Which of 11 crystals that contain hydrogen has a volume per atom of 11.28 Å³, within 0.50 Å³? We calculate the volume per atom for one candidate at a time, using PET-MAD-S 1.6 in UPET.

The table below gives the known mean atomic mass of every candidate.

```
candidate  structure  mean atomic mass (u)
LiCuHBr          R3m                    38
HfTeH2O6         R-3                    40
TiZnH6          R-3m                    15
YGaH2Se2        Pmm2                    53
Cs2PtH3F3       Fmm2                    58
Hg2PH            R3m                   108
Cs2CdPbH6      Fm-3m                    59
NaV2HO6           R3                    22
SrAlGeH         P3m1                    47
Hf2Te2HF3       Fmmm                    84
LiAg3H4F8       R-3m                    30
```

For crystals that contain hydrogen, earlier results show that the mean atomic mass and the volume per atom mostly rise together. So a higher mean atomic mass points to a larger volume per atom. I chose candidates with this in mind.

1. First we calculate LiCuHBr. It gives 16.66 Å³.
2. That value is too high. We move to a lower mean atomic mass and take TiZnH6, whose mean atomic mass is 15 u. The result is 6.27 Å³.
3. The value is too low, so the next crystal needs a higher mean atomic mass. We try LiAg3H4F8 (30 u) and get 12.43 Å³.
4. A straight line through the last two results puts the target at a mean atomic mass of about 27 u. Of the crystals left, NaV2HO6 comes closest, at 22 u. It gives 10.76 Å³.

The closest result was NaV2HO6's, at 10.76 Å³. It is still outside the range where the wanted crystal should be. That range is 22 u to 30 u for the mean atomic mass, based on the results so far and the search rule. No untried candidate falls inside it, so the search ends here.